The biaxial strain in its plane is adjusted until the minimum direct gap of WTeSe (single layer) lies within 0.020 eV of 1.466 eV. Each run uses PBE as implemented in the unnamed code. Runs could be carried out at -2, -1, 0, +1 and +2 % and at no other setting.

The search begins at 0 %, which gives 1.351 eV. Since the value is too low and one run gives no direction, the next run is at -1 %. It yields 1.474 eV. The target was 1.466 eV, and this result lies within the tolerance. The search therefore ends.